## Matching a wanted minimum optical phonon frequency within a set of crystals of space group P-4m2

Using UPET 0.3.1 with PET-OMat-S, we calculate the minimum optical phonon frequency of 8 crystals of space group P-4m2 one at a time, until one reaches 139 cm⁻¹ within 3 cm⁻¹.

From earlier calculations, the bulk modulus of each candidate is already known. The values are listed below.

| candidate | bulk modulus (GPa) |
|---|---|
| Zn3CdO4 | 118 |
| CuAsTe2 | 37 |
| Al2GaTlSb4 | 41 |
| MnCo2Ni4Ru | 168 |
| Zr2SiGeS2 | 120 |
| KLiZrN2 | 56 |
| Ta2AgSb3 | 119 |
| Na2CoNiAs2 | 43 |

Among crystals of space group P-4m2, a higher bulk modulus has mostly gone together with a higher minimum optical phonon frequency in earlier results. This helps us decide which candidate to try next. We begin with Zr2SiGeS2, which gives 127 cm⁻¹. The result is below the target. We therefore choose a candidate with a higher bulk modulus, namely MnCo2Ni4Ru at 168 GPa, and obtain 139 cm⁻¹. Since this falls within the tolerance, this crystal is the answer, found after two runs.